The question addressed here is at which biaxial strain in the (100) plane the volume per atom of PtS (P4_2/mmc) comes to 18.517 Å³ within 0.020 Å³. Calculations with GFN1-xTB in tblite provide the answer. Calculations are available only at the settings -3, -1.5, +1.5 and +3 %.

Starting at +1.5 %, the calculation returns 18.733 Å³.

It is known that stretching a crystal usually gives it more volume. As the result so far is too high, the search moves to -3 %, where the value is 18.394 Å³.

The last two runs, joined by a straight line, point to roughly -1.4 %. At -1.5 %, the closest setting that can be used, the result is 18.526 Å³.

The target of 18.517 Å³ is thereby met within the tolerance, and the search ends after three runs.